The task is to find the biaxial strain in the (001) plane at which GeSn2C (P-4m2) has a mean nearest-neighbour distance of 2.400 Å, within 0.002 Å. I use PET-OMat-S calculations in UPET for it. The available runs cover -2, -1, 0, +1 and +2 %, with nothing in between.

At 0 %, the first run comes out at 2.382 Å.

So far the value comes out too low. I choose +1 % next because stretching a crystal usually moves its atoms apart, and it gives 2.392 Å.

From the last two runs, a linear estimate gives about +1.8 %. The nearest available setting is +2 %, and there I get 2.401 Å.

That is within the tolerance, and the search stops here.